### A target mean nearest-neighbour distance among crystals that contain tellurium

This workflow searches 11 crystals that contain tellurium for one whose mean nearest-neighbour distance equals 2.34 Å to within 0.03 Å, calculating candidates one after another with GFN1-xTB in tblite 0.8.0. For all candidates the mean atomic mass is known in advance, as the following table shows.

```
candidate          mean atomic mass (u)
ZnPb3Te2Se2 (R3m)                   138
Be6TeSe5 (Cm)                        48
Be4CdTe5 (I-4m2)                     79
Be4Te3Se (P-4m2)                     62
WMo3TeS7 (P3m1)                      69
BiTe (P6_3/mmc)                     168
Be6Te5Se (Cm)                        64
Be4TeSe3 (P-43m)                     50
WMo3TeSe7 (P3m1)                     96
W2Mo2TeSe7 (P3m1)                   103
Pt3TeSe4S (Cm)                      118
```

Among crystals that contain tellurium, earlier results show that those with a higher mean atomic mass mostly have a larger mean nearest-neighbour distance. This guides the choice of the next candidate.

The first candidate is BiTe, whose mean nearest-neighbour distance comes out as 3.09 Å.

Since the result lies above the target, a crystal with a lower mean atomic mass is taken next: Be4Te3Se, at 62 u, which gives 2.35 Å.

The result matches the target of 2.34 Å within the tolerance, so the search stops with this crystal.